Target: a maximum zone-centre phonon frequency without LO shift of 151.9 cm⁻¹ for In2Pt (antifluorite), within 0.6 cm⁻¹, to be reached by adjusting the pressure. Runs use PBEsol in VASP. Runs are possible only at 0, 1, 2, 3 and 4 GPa.

At 0 GPa the result is 139.3 cm⁻¹. Result too low at the extreme setting used first. Only one side is left to try, starting with 1 GPa: 142.6 cm⁻¹. Drawing a straight line through the last two results puts the target near 3.8 GPa. Next run at 4 GPa, the nearest available, gives 151.9 cm⁻¹. Target reached within the tolerance after three runs, so no further runs are needed.